For Zr2Pb4Sb2O13 (Imm2), the pressure is sought at which the lattice parameter a equals 7.455 Å within 0.006 Å. The search uses r2SCAN as implemented in VASP 6.6.1. The set of permitted settings is limited to 0, 3, 6 and 9 GPa, and any run must use one of these.

The search begins at 0 GPa, where the value is 7.544 Å.

It is known that pressure usually shortens the lattice parameters. With the present value too high, the search therefore moves to 6 GPa, which returns 7.458 Å. This falls within tolerance, so the search is complete after two runs.